The question was which of 12 crystals of two elements has a density of 10.001 g/cm³, within 0.400 g/cm³. I calculated the density one candidate at a time with PBE in VASP 6.6.1.

Each candidate's mean atomic mass was known in advance:

| candidate | structure | mean atomic mass (u) |
|---|---|---|
| Li3Sb | P6_3/mmc | 36 |
| CoRu5 | P-3m1 | 94 |
| Co3Ru | C2/m | 69 |
| Ge3Sn | Cmcm | 84 |
| MgCl2 | I-42d | 32 |
| NbV3 | Fm-3m | 61 |
| Co2Pd | CdI2 type | 75 |
| Mg4N | Pm-3m | 22 |
| CoIr | C2/m | 126 |
| NiGe2 | CdI2 type | 68 |
| Au2B3 | P6_3/mmc | 85 |
| TaC | P6_3/mmc | 96 |

The guide here was a trend from earlier results for crystals of two elements, in which a higher mean atomic mass mostly comes with a higher density. I started with Au2B3, which gave 11.744 g/cm³. To bring the value down, I chose Co3Ru, with a lower mean atomic mass of 69 u, and it gave 9.939 g/cm³. Since this is within the tolerance, this crystal is the answer, found after two runs.